This section determines, by PBE calculations in GPAW 26.7.0, the strain along [001] under uniaxial stress that brings the mean nearest-neighbour distance of AlAs (zinc blende) to 2.490 Å within 0.001 Å. The set of permitted settings is restricted to 0, +1.5, +3 and +4.5 %.

Run 1: at 0 %, result 2.484 Å. The current result is too low, and stretching a crystal usually moves its atoms apart. The search therefore moves to +1.5 %. Result: 2.488 Å.

The previous step did not go far enough, so the setting is moved on in the same direction, to +3 %. This gives 2.494 Å. None of the available settings gives a result within the tolerance of the target value. The results for +1.5 % and +3 %, which are neighbours, enclose 2.490 Å. The closer one belongs to +1.5 % and amounts to 2.488 Å. Linear interpolation places the target at about +2.0 %.